Screening crystals that contain tungsten for a target formation energy

Calculations with r2SCAN+D3(BJ) in GPAW are run on 14 crystals that contain tungsten in turn. The aim is a formation energy of −0.3816 eV/atom. The tolerance is 0.0400 eV/atom.

Earlier calculations give the volume per atom for every candidate. They are listed below.

\begin{tabular}{lrr}
\hline
candidate & structure & volume per atom (Å³) \\
\hline
WS2 & R3m & 17.9 \\
HfWSeS3 & P3m1 & 20.5 \\
WMoSe4 & Pmma & 20.5 \\
WAsBr & P6\_3mc & 20.8 \\
NbWTe2S2 & Cm & 21.8 \\
ReWMo2S8 & Cm & 17.8 \\
WTeS & P-6m2 & 21.3 \\
WSe2 & P6\_3/mmc & 20.5 \\
W3MoSeS7 & P3m1 & 18.2 \\
WAsI & Pm & 23.7 \\
TiW3SeS7 & P3m1 & 18.5 \\
WMoTe2Se2 & Pmn2\_1 & 23.2 \\
WSnSeS3 & P3m1 & 20.7 \\
TaWSe3S & P3m1 & 20.6 \\
\hline
\end{tabular}

Among crystals that contain tungsten, a larger volume per atom mostly goes with a higher formation energy. The search uses this to choose the next candidate.

WS2 is calculated first. It gives −1.0108 eV/atom. Since the value is too low, the next crystal needs a larger volume per atom. WSnSeS3 has a volume per atom of 20.7 Å³. Its calculated value is −0.4763 eV/atom. From the two latest results, a linear estimate puts the target at a volume per atom of 21.2 Å³. The next candidate is WTeS, whose volume per atom is 21.3 Å³. The calculation gives −0.4749 eV/atom. The result lies below the target. The search moves to a larger volume per atom. The next candidate is NbWTe2S2, with 21.8 Å³. It yields −0.6992 eV/atom. The rule of thumb fails for NbWTe2S2, whose result moved away from the target. This shows that the volume per atom does not explain everything. The search proceeds. Since the value is too low, the next crystal needs a larger volume per atom. WMoTe2Se2 has a volume per atom of 23.2 Å³. Its calculated value is −0.3873 eV/atom. The target of −0.3816 eV/atom is met by this crystal. The search stops after five runs.